This search looks for a crystal among 14 crystals that contain antimony whose volume per atom comes to 13.68 Å³, to within 0.60 Å³. Each is calculated in turn with SevenNet-0 in SevenNet 0.13.0.

The table lists the known mean atomic mass of each candidate.

| candidate | structure | mean atomic mass (u) |
|---|---|---|
| Ca4Sb2O | I4/mmm | 59.98 |
| Al2Ga3InSb6 | C2 | 92.38 |
| Sb2SeO2 | I4/mmm | 70.90 |
| Al2In4SbAs4P | P1 | 80.47 |
| V4Fe4Bi3Sb | P-43m | 97.99 |
| Na2CuSbO4 | P-6m2 | 36.91 |
| Na2TaSbO6 | R-3 | 44.47 |
| MgZn5Sb4 | P-42m | 83.82 |
| Cr2SbTe | P-6m2 | 88.34 |
| NbSbO4 | I-4m2 | 46.44 |
| MnNi2Sb | Heusler | 73.52 |
| InAu2Sb | P-6m2 | 157.63 |
| Al3Ga2Sb5 | R3m | 82.92 |
| Sr4RuSbO8 | C2/m | 50.09 |

Among crystals that contain antimony, earlier results link a higher mean atomic mass to a larger volume per atom in most cases. The search uses this to pick the next candidate. First candidate: Sb2SeO2. Volume per atom: 17.29 Å³. The result is above target, so Sr4RuSbO8, with a lower mean atomic mass of 50.09 u, is next. It gives 14.88 Å³. Line through the last two results: mean atomic mass ≈ 39.73 u. Nearest candidate left is Na2CuSbO4 at 36.91 u. It gives 14.25 Å³. This crystal meets the target within tolerance. The search stops here.